For Bi2Te2Se (R-3m), we look for the strain along [1-100] under uniaxial stress that brings the density to 7.717 g/cm³, allowing a deviation of 0.004 g/cm³, and we do so by running HSE06+D3 calculations in VASP. Here the choice is limited: a run can be performed at -1.5, -0.75, 0, +0.75 and +1.5 %, and at no other setting.

At 0 %, the first calculation gives a value of 7.667 g/cm³. We know that stretching a crystal usually lowers its density. With the current value too low, this points us toward −0.75 %, and the run there gives 7.696 g/cm³.

Fitting a straight line to the last two points, we expect the target at about −1.29 %, so the next run is at −1.5 %, the nearest available setting. It yields 7.717 g/cm³. This meets the target of 7.717 g/cm³ within the tolerance, which brings the search to an end.